**Finding the share of Si replaced by Ge that gives Si5SnC6 (Cm) a chosen formation energy**

We asked at which share of Si replaced by Ge the formation energy of Si5SnC6 (Cm) reaches 0.30 eV/atom, to within 0.02 eV/atom, and answered this with PBEsol calculations in GPAW 26.7.0. The setting can take only the values 0, 20, 60, 80 and 100 %, and no other values were available for the calculations.

We started at 20 %, which gives 0.10 eV/atom. This lies below the target. To learn in which direction the value changes, a second run was made at 60 %, giving 0.29 eV/atom. This is within the tolerance of the target, and the search ends here.